Calculations with rVV10 in the unnamed code were performed for one candidate at a time, in order to identify among 11 crystals of space group Fmm2 one whose band gap is 0.6 eV, within 0.1 eV.

Known values of mean atomic mass for the candidates are given in the table.

\begin{tabular}{lr}
\hline
candidate & mean atomic mass (u) \\
\hline
BP & 20.9 \\
AlN & 20.5 \\
GaN & 41.9 \\
AlB2N3 & 15.1 \\
InB2N3 & 29.7 \\
GaB2N3 & 22.2 \\
BN & 12.4 \\
Sn2Te3S & 108.7 \\
InB2Sb3 & 83.6 \\
ScB2N3 & 18.1 \\
AlGa2N3 & 34.7 \\
\hline
\end{tabular}

Among crystals of space group Fmm2, a higher mean atomic mass has been found in earlier results to go mostly with a smaller band gap, and the choice of candidates was guided accordingly.

For Sn2Te3S, the first candidate, the calculation gave 0.0 eV. A crystal with a lower mean atomic mass was needed after this low value, and GaN, at 41.9 u, was calculated, giving 0.6 eV. The target is met by GaN, at 0.6 eV.